The aim is to find a crystal among 13 crystals of space group P3m1 whose minimum direct gap is 1.34 eV, accurate to 0.05 eV. Candidates are run one at a time with PBE in VASP.

The table below lists the volume per atom for each candidate, taken from earlier calculations.

| candidate | volume per atom (Å³) |
|---|---|
| MgZn5Pb2Te8 | 34.0 |
| CdPb2SeS2 | 25.8 |
| YAlGa4N6 | 12.6 |
| Ga2InP3 | 22.7 |
| Mg3ZnHg2Te6 | 34.4 |
| Zn3Te2Se | 27.5 |
| MgZn5Se3S3 | 22.4 |
| Zn5CdSe3S3 | 22.8 |
| K2CuBr2Cl | 28.9 |
| ScGaIn2N4 | 14.7 |
| Mg6Se5S | 26.2 |
| MgZnTeSe | 28.6 |
| ZnCd3Te4 | 34.6 |

Among crystals of space group P3m1, a larger volume per atom has mostly gone with a smaller minimum direct gap in earlier results. We use this to choose the next candidate. Starting with MgZn5Pb2Te8, the result is 1.12 eV. The result is too low. Choosing a smaller volume per atom, we take K2CuBr2Cl, whose volume per atom is 28.9 Å³, and get 1.31 eV. This is the crystal we were looking for, so the search ends here.